This search targets a volume per atom of 21.72 Å³, within 0.02 Å³, for SiGe (zinc blende). The variable is the strain along [001] under uniaxial stress, and r2SCAN calculations in the unnamed plane-wave code supply each value. We restrict the runs to 0, +1.2, +2.4 and +3.6 %, and no intermediate settings are computed.

Starting at 0 %, we find 21.31 Å³. The search now has a value that is too low. Because stretching a crystal usually gives it more volume, it turns to +2.4 %, and this run produces 21.57 Å³.

A straight line through the last two runs reaches the target at about +3.8 %. The nearest available setting is +3.6 %, and it gives 21.71 Å³. With this result inside the tolerance, the search concludes.

The table below lists every run described above, in the order in which it was made.

```
strain (%)	volume per atom (Å³)
0	21.31
2.4	21.57
3.6	21.71
```